Among 13 crystals that contain zinc, one with a band gap of 3.85 eV, within 0.10 eV, was sought. Candidates were calculated one after another with PBE+D3(BJ), using SIESTA. The mean atomic mass was already known for each candidate and is listed below.

```
candidate          mean atomic mass (u)
Zn3SeS2 (P3m1)                       57
ZnGa2Se4 (I-4)                       74
Mg7ZnO8 (P2/m)                       23
MgZnO2 (P-4m2)                       30
ZnO (P4_2/mnm)                       41
ZnCO3 (R-3c)                         25
Mg2ZnHgTe3Se (Pm)                    97
ZnIn2Se4 (I-4)                       87
MgZnO2 (P3m1)                        30
ZnCdSe2 (P-4m2)                      84
ZnCdO2 (Pmc2_1)                      52
ZnCdTe2 (R3m)                       108
ZnPbI4 (P3m1)                       130
```

For crystals that contain zinc, earlier results indicated that the band gap was mostly smaller where the mean atomic mass was higher. This rule guided the search. First, Mg2ZnHgTe3Se was taken, giving a band gap of 0.56 eV. The value lay below the target, so Mg7ZnO8, with a lower mean atomic mass (23 u), followed. It gave 3.77 eV. This was the crystal sought, and the search ended after two runs.